The goal is a formation energy of −2.0252 eV/atom, within 0.0900 eV/atom, and the candidates are 11 crystals of space group P4/mmm. Calculations with PBEsol in VASP are done for one candidate at a time. The table below lists the mean nearest-neighbour distance of every candidate, taken from earlier calculations.

| candidate | mean nearest-neighbour distance (Å) |
|---|---|
| Mg6CuAu | 2.944 |
| Ba6SbPN2 | 2.925 |
| ZrTi2Pb3O9 | 2.127 |
| LaH2F | 2.299 |
| Ca2InSbO6 | 2.120 |
| CoPdSn4 | 2.689 |
| RbMgCuF4 | 2.153 |
| Sr6TeCN2 | 2.705 |
| WMoN2 | 2.146 |
| NaLiCl2 | 2.686 |
| Al6CuW | 2.712 |

Since earlier results for crystals of space group P4/mmm mostly pair a larger mean nearest-neighbour distance with a higher formation energy, the mean nearest-neighbour distance of each candidate serves as a guide to its formation energy.

First, LaH2F is calculated, giving −1.4162 eV/atom. Since the value is too high, the next choice is Ca2InSbO6, with a smaller mean nearest-neighbour distance of 2.120 Å. The result is −2.0571 eV/atom. This crystal meets the requirement, and the search ends here.